Finding a match for a given Young's modulus in crystals that contain silicon

Search among 12 crystals that contain silicon for a Young's modulus of 203 GPa, tolerance 6 GPa. Method: MACE-MPA-0 in MACE, one candidate per run.

Earlier calculations give the volume per atom of each candidate:

```
candidate    structure  volume per atom (Å³)
Si3Sn3N8            Cc                 13.68
ZnSiCS            P3m1                 14.54
TaSi3C4          P-43m                 11.44
PdPt7Si4Ge4         Cm                 15.93
NiPt6Si         P4/mmm                 14.67
Ti2Ta2Si3Ge       Pmm2                 15.85
Li9Si4        P6_3/mmc                 15.23
SiGe              P3m1                 21.74
LiCdAgSiS4         I-4                 22.01
Ti2NbSi6          C222                 14.27
Si3Ge2Sn          P3m1                 23.53
Si7C5             P3m1                 11.83
```

In earlier results for crystals that contain silicon, volume per atom and Young's modulus mostly move in opposite directions. A larger volume per atom points to a lower Young's modulus. The next candidate is picked on that basis.

1. We start with PdPt7Si4Ge4. Result: 145 GPa.
2. Too low, so we look for a smaller volume per atom. Si3Sn3N8 has 13.68 Å³. It gives 154 GPa.
3. Too low. We choose TaSi3C4, with a smaller volume per atom of 11.44 Å³. It gives 206 GPa.

The target was 203 GPa. This crystal meets it, so the search stops.